The aim is to find the biaxial strain in the (0001) plane for which CaHgSO (P6_3mc) has a maximum zone-centre phonon frequency without LO shift of 514.5 cm⁻¹, with a tolerance of 0.8 cm⁻¹. Each run is a calculation with PBEsol in the unnamed code. Keep in mind that runs exist for -1.6, -0.8, 0, +0.8 and +1.6 % only.

A first calculation at 0 % yields 512.0 cm⁻¹. That is too low, and one run alone does not show which way to go, so a second run is made at +1.6 %. It gives 504.1 cm⁻¹. The last two runs, joined by a straight line, point to about -0.51 %. The nearest available setting is -0.8 %. It gives 516.2 cm⁻¹. The closest result is 516.2 cm⁻¹, obtained with -0.8 %. That setting and its neighbour form the pair -0.8 % and 0 %, whose results bracket 514.5 cm⁻¹ without either falling within the tolerance. A straight line between them meets the target at approximately -0.48 %.